### Finding the pressure that gives Sr2TiSnO6 (Pmm2) a chosen lattice parameter a

This search uses PET-OMat-S in UPET to find the pressure at which Sr2TiSnO6 (Pmm2) reaches a lattice parameter a of 4.012 Å within 0.003 Å. Keep in mind that the search is limited to the settings 0, 2.5, 5 and 7.5 GPa, because runs can only be carried out at these.

We begin at 0 GPa and obtain 4.034 Å. The result so far is too high. Since pressure usually shortens the lattice parameters, the next setting should lie on the side that corrects this, so we ran 5 GPa, which gave 3.995 Å. The last two runs define a straight line, and it meets the target at about 2.8 GPa. Since 2.5 GPa is the nearest setting we can use, we run there and find 4.014 Å. That is what we were looking for. The run at 2.5 GPa gives 4.014 Å, and the search is finished after three runs.